### Finding the pressure that gives Si2Bi2O (I4/mmm) a chosen density

In this search, the setting that changes is the pressure, and the goal is a density of 5.511 g/cm³ for Si2Bi2O (I4/mmm), within 0.020 g/cm³. All runs use PBE in CP2K. It helps to keep in mind that the calculations cover just 0, 1, 2 and 3 GPa, and nothing beyond these settings.

The first run, at 0 GPa, gives 5.254 g/cm³. It is known that pressure raises the density. Because the result obtained so far is too low, the next run uses 2 GPa, and it yields 5.515 g/cm³. The value now falls within the accepted range around the target, so the search is complete after two runs.